# Matching a wanted density of states near the Fermi level across crystals that contain tungsten

Which of 13 crystals that contain tungsten has a density of states near the Fermi level of 1.1 states/eV per atom, within 0.1 states/eV per atom? We calculate the density of states near the Fermi level for one candidate at a time, with PBE in ABINIT. For each candidate, earlier calculations provide the volume per atom. We list these values below.

```
candidate     structure  volume per atom (Å³)
Al2W       antifluorite                  19.0
TaW5               Cmmm                  16.4
WMo                R-3m                  16.4
TiWPC             P-6m2                  12.6
Nb3W2Mo            P3m1                  16.9
WMo           CsCl type                  16.0
TaW3N4            P-3m1                  10.4
WN            NiAs type                  10.2
Ru2W        cubic Laves                  15.0
V2W3N5            P-6m2                   9.7
TiAlWC              R3m                  13.7
WP              WC type                  14.7
TiW4               I4/m                  16.1
```

Earlier results for crystals that contain tungsten show that those with a larger volume per atom mostly have a higher density of states near the Fermi level. We use this to guide the choice.

The search begins with TaW3N4, at a density of states near the Fermi level of 0.3 states/eV per atom. Too low. Al2W has a larger volume per atom, 19.0 Å³. Its result is 1.1 states/eV per atom. So this crystal is the one we want. The search ends.